Which of 14 crystals of space group Amm2 has a minimum direct gap of 0.51 eV, within 0.10 eV? We answer this by calculating one candidate at a time with vdW-DF-cx in SIESTA. Previous calculations provide the formation energy of all candidates, and we summarise them in the table that follows.

| candidate | formation energy (eV/atom) |
|---|---|
| HfPN3 | -1.08 |
| ZnGeO3 | -1.62 |
| BaCaHf2O6 | -3.68 |
| CsPbF3 | -2.69 |
| ZnSnO3 | -1.40 |
| PbZrO3 | -2.71 |
| NaLaZr2O6 | -3.48 |
| TiPN3 | -1.05 |
| BaSrHf2O6 | -3.75 |
| NaLaHf2O6 | -3.55 |
| ZnSiO3 | -2.27 |
| NbO2F | -2.88 |
| BaSrTi2O6 | -3.51 |
| AlGaB2N4 | -1.10 |

The choice is guided by earlier results for crystals of space group Amm2. In those, crystals with a higher formation energy mostly show a smaller minimum direct gap. The first candidate is CsPbF3. Its minimum direct gap comes out as 3.10 eV. The result is above the target. We therefore choose a candidate with a higher formation energy, namely HfPN3 (-1.08 eV/atom), and obtain 0.68 eV. We are above the target and go to a higher formation energy: the calculation for TiPN3, with a formation energy of -1.05 eV/atom, yields 0.51 eV. This crystal is therefore the one we were looking for, and the search ends after three runs.